Sought: the biaxial strain in the (001) plane that gives PdPt2IrSi4 (Pm) a density of 10.954 g/cm³ ± 0.020 g/cm³. Method: PBE. Program: VASP. Calculations are available only at -1, 0, +1 and +2 %.

Run 1: 0 %, result 11.061 g/cm³. It is known that stretching a crystal usually lowers its density. As the value so far is too high, the search continued with +1 %. The result was 10.940 g/cm³. The deviation from the target 10.954 g/cm³ is within the tolerance, so the search stops here. An interpolated estimate of the setting for exactly 10.954 g/cm³ is +0.88 %.